Which of these 16 crystals of space group R3c has an elastic constant C44 of 18.71 GPa, to within 4.00 GPa? We work through them one at a time with PBEsol in the unnamed code. For each candidate, the volume per atom is known from earlier calculations and is given in the following table.

| candidate | volume per atom (Å³) |
|---|---|
| MgHfO3 | 11.33 |
| ScAlO3 | 9.74 |
| NaTaO3 | 11.85 |
| TiAlO3 | 9.46 |
| RuSbO3 | 11.29 |
| ScInO3 | 12.14 |
| LiTaO3 | 10.50 |
| ScGaO3 | 10.58 |
| CdSnO3 | 12.42 |
| TaAgS3 | 19.58 |
| MnBiO3 | 11.98 |
| GaInS3 | 19.85 |
| MgPbO3 | 12.12 |
| InBiS3 | 24.46 |
| ZnSiO3 | 8.41 |
| AlInS3 | 19.25 |

Earlier results tell us that for crystals of space group R3c, the elastic constant C44 is mostly lower when the volume per atom is larger. That guides the choice here.

For AlInS3, the first candidate, the elastic constant C44 is 34.22 GPa. Too high. The next candidate is GaInS3, with a larger volume per atom of 19.85 Å³, and it gives 16.26 GPa. That is within the tolerance, so this is the crystal we were looking for.